At what biaxial strain in its plane does the mean nearest-neighbour distance of HfSeO (single layer) reach 2.309 Å, to within 0.001 Å? We answer this with CHGNet 0.3.0+D3(BJ) calculations in the chgnet package. Since calculations could be done at 0, +0.5, +1 and +2 % only, the question must be answered among these values.

At 0 %, the starting point, the result is 2.303 Å. At present the result is too low. We know that stretching a crystal usually moves its atoms apart, and this points towards +0.5 %. That setting gives 2.308 Å. We have thus reached 2.309 Å within the tolerance, and the search finishes here.